**Crystals that contain silicon: selection by band gap**

Among 8 crystals that contain silicon, a crystal is sought whose band gap equals 3.39 eV, within 0.10 eV. Each candidate is calculated in turn with vdW-DF-cx in SIESTA. The mean atomic mass is already known for every candidate and is listed below.

| candidate | structure | mean atomic mass (u) |
|---|---|---|
| ZrZn4Si2GeN8 | P1 | 37 |
| HfSi2 | Cmcm | 78 |
| Cu2SiO4 | I4_1/amd | 31 |
| ZrTaSi2Ge2 | C2 | 79 |
| TiSiO4 | Pmma | 23 |
| InSiTe3 | P-31m | 105 |
| HfTaSi2Ge2 | C2 | 93 |
| Si3N4 | P6_3/m | 20 |

For crystals that contain silicon, earlier results indicate that the band gap is mostly smaller where the mean atomic mass is higher. This trend guides the choice.

As a starting point, HfSi2 is calculated, giving a band gap of 0.00 eV. Since the result falls short of the target, the next candidate is Si3N4, with a lower mean atomic mass of 20 u. Its result is 4.09 eV. The last two results, on a straight line, point to a mean atomic mass near 30 u. Among the candidates not yet calculated, Cu2SiO4 (31 u) lies nearest and gives 0.00 eV. From a straight line through the two latest points, a mean atomic mass of about 22 u is expected to meet the target. Next comes TiSiO4, whose mean atomic mass of 23 u is the closest available, with a result of 3.37 eV. This crystal is therefore the one sought, and the search ends.